## Worked example: tuning the lattice parameter a of B3AsPN (Cm) through the pressure

Problem: at which pressure does the lattice parameter a of B3AsPN (Cm) reach 15.8441 Å, within 0.0100 Å? We answer this with r2SCAN calculations in VASP 6.6.1. Calculations are available only at the following settings: 0, 2.5, 5 and 10 GPa.

At 0 GPa, the first result is 15.9747 Å. So far the result is too high. We know that pressure usually shortens the lattice parameters. Following that, the next run uses 5 GPa and yields 15.8419 Å.

Here the result meets the target within the tolerance, and the search is complete after two runs. For exactly 15.8441 Å, interpolation between the runs gives about 4.92 GPa.